Which thickness of a film with (100) faces brings the work function of Ba3Al2Si2 (Immm) to 2.673 eV, within 0.020 eV? Calculations with PBEsol in VASP can answer this. Calculations can only be run at the following settings: 4.3, 6.4, 8.5 and 10.6 Å.

At 4.3 Å, the calculation gives 2.496 eV. An extreme setting was used first, and the value it produced is too low. The remaining options are all on one side, so the next run is at 8.5 Å, with the result 2.734 eV.

The results at 4.3 Å and 8.5 Å are on either side of the target. A run at 6.4 Å, in between, gave 2.672 eV. With the result inside the tolerance, the search stops at this point.

For reference, the table below lists all runs described above, in the order in which they were made.

```
thickness (Å)  work function (eV)
4.3                         2.496
8.5                         2.734
6.4                         2.672
```